**Choice of the pressure for a wanted volume per atom in CoSi2 (fluorite)**

The pressure is sought at which the volume per atom of CoSi2 (fluorite) reaches 12.63 Å³, within 0.02 Å³. This is answered by calculations with LAK in VASP 6.6.1. The runs are limited to 0, 1.5, 3, 4.5 and 6 GPa.

The search is started at 3 GPa. The result is 12.53 Å³. The present value is too low. The side to search is set by a known relation: pressure lowers the volume per atom. Accordingly 0 GPa is used. It yields 12.72 Å³. The last two runs are joined by a straight line. It meets the target at about 1.4 GPa. At 1.5 GPa, the nearest setting, 12.62 Å³ is found. The target of 12.63 Å³ is met at 1.5 GPa, with 12.62 Å³. All together, three runs were needed.